The task is to find, among 15 crystals that contain tin, one whose maximum zone-centre phonon frequency without LO shift equals 908 cm⁻¹ within 20 cm⁻¹. Calculations with PET-MAD-S 1.6 in UPET 0.3.1 are done one candidate at a time.

The table below gives the volume per atom of each candidate, taken from earlier calculations.

| candidate | volume per atom (Å³) |
|---|---|
| Na2SnAs2 (Ibam) | 28.027 |
| GeSn2C (P-4m2) | 21.762 |
| TaSiSnC (P3m1) | 16.695 |
| CuAuSn8 (C222) | 24.799 |
| Hf2SnC (P6_3/mmc) | 17.343 |
| Rh7Sn (Fm-3m) | 14.311 |
| Ge7SnPb4 (Cm) | 29.984 |
| GeSnTe2 (R-3m) | 29.492 |
| Cs4SnPBr3 (P-6m2) | 50.714 |
| Si5Ge4SnC2 (Cm) | 18.096 |
| ZrTi2SnS8 (C2/m) | 21.919 |
| GeSn5Se6 (C2/m) | 26.624 |
| Si2Sn (Imm2) | 24.668 |
| HfSn2Pb3S9 (Cmmm) | 25.204 |
| KSnP (P6_3mc) | 29.493 |

We draw on earlier results for crystals that contain tin. In these, a larger volume per atom usually comes with a lower maximum zone-centre phonon frequency without LO shift. The search is guided accordingly.

1. The starting candidate is Cs4SnPBr3. The value obtained is 336 cm⁻¹.
2. The result lies below the target. We therefore turn to a crystal with a smaller volume per atom: Na2SnAs2, at 28.027 Å³. Its value is 231 cm⁻¹.
3. The result for Na2SnAs2 moved away from the target, against the rule of thumb. The volume per atom is not all that counts. The search continues. As the result falls short of the target, TaSiSnC, with a smaller volume per atom of 16.695 Å³, is calculated next and gives 920 cm⁻¹.

This is the crystal we were looking for.